## Search over biaxial strain in the (001) plane for a chosen in-plane stress of Cu3Sn (Pmmn)

For Cu3Sn (Pmmn), the biaxial strain in the (001) plane is sought at which the in-plane stress comes to -2.3 GPa (within 0.2 GPa). Calculations with PBE in GPAW were used for this. The available settings are limited to -1.6, -0.8, +0.8 and +1.6 %.

A first calculation was made at +1.6 %, giving 1.4 GPa. The value so far is too high. Since more stretching needs more tensile stress, the next run uses +0.8 %, which gives 0.7 GPa. The last step went the right way but not far enough, so -0.8 % is tried next. It gives -1.0 GPa. From a straight line through the two most recent results, the target should be met near -2.02 %. The run was made at -1.6 %, the nearest possible setting, giving -2.3 GPa. This falls within the tolerance, so the search is complete after four runs.